Using the unnamed code with PBE, we searched for the pressure that brought the mean nearest-neighbour distance of RbKCd2O3 (R-3m) to 2.4022 Å, within a tolerance of 0.0030 Å. Only the settings 0, 1, 2 and 3 GPa were available for the calculations.

We started at 0 GPa and obtained 2.4282 Å. It is known that pressure usually brings the atoms closer together. As the current value was too high, 1 GPa was tried next and yielded 2.4041 Å. This met the target of 2.4022 Å within the tolerance, completing the search after two runs.